Sought: a crystal among 9 crystals that contain sulfur with a band gap of 2.614 eV, to within 0.100 eV. Calculations use DD-PBE0 in VASP, one candidate after another. The crystal structures were relaxed beforehand with r2SCAN+D3(BJ).

The known mean atomic masses of the candidates are listed below.

| candidate | mean atomic mass (u) |
|---|---|
| WSeS (C2/m) | 98 |
| GaS (P6_3/mmc) | 51 |
| GeS2 (CdI2 type) | 46 |
| GeS2 (P3_121) | 46 |
| SO2 (Aea2) | 21 |
| ZrPt3S8 (P-3m1) | 78 |
| GaS (R3m) | 51 |
| H16C11S2 (P-1) | 7 |
| ZrHf3S8 (P-3m1) | 74 |

Within crystals that contain sulfur, mean atomic mass and band gap mostly move in opposite directions in earlier results, with a higher mean atomic mass giving a smaller band gap. This guides which candidate comes next.

The first calculation, for ZrHf3S8, gives 1.717 eV. The value falls short, so the next candidate has a lower mean atomic mass: GaS (P6_3/mmc) (51 u), giving 2.623 eV. This crystal meets the target within the tolerance, which ends the search.